Locating a crystal of specified ionisation energy among films that contain silver

This entry seeks a crystal with an ionisation energy of 5.49 eV, within 0.07 eV, among 9 films that contain silver. Each candidate is calculated in turn with r2SCAN, using VASP.

The table below lists the band gap for each candidate, taken from earlier calculations.

```
candidate          crystal structure   film  band gap (eV)
AgSbSe(010)                     Pnma  4.3 Å           0.52
Ag2SO4(010)                     Fddd  5.7 Å           1.89
AgReO4(001)                   I4_1/a  8.7 Å           2.21
TlAgSe(010)                     Pnma  6.9 Å           1.14
Cs3K2AgSb2(11-20)               R-3m  9.3 Å           0.49
CsAgCl2(001)                    Cmcm  5.5 Å           3.42
BeAg2SnSe4(100)                  I-4  8.8 Å           1.17
Ag2HgGeSe4(100)                I-42m  5.9 Å           1.39
In2AgAsSe2(100)                I-4m2  4.3 Å           0.55
```

The choice is guided by earlier results for films that contain silver, in which a larger band gap is mostly accompanied by a higher ionisation energy.

The first candidate is Ag2HgGeSe4(100), with an ionisation energy of 5.89 eV. With the result above the target, TlAgSe(010) follows, having a band gap of 1.14 eV, which is smaller. Its result is 4.88 eV. From the last two results, a linear estimate suggests a band gap of about 1.29 eV. The remaining candidate nearest to this is BeAg2SnSe4(100) (1.17 eV), giving 5.09 eV. The band gap of the wanted crystal should lie between 1.17 eV and 1.39 eV, on the evidence of the results so far and the rule behind the search. No untried candidate is to be found there, so the search stopped after three runs. The nearest result was 5.89 eV, for Ag2HgGeSe4(100).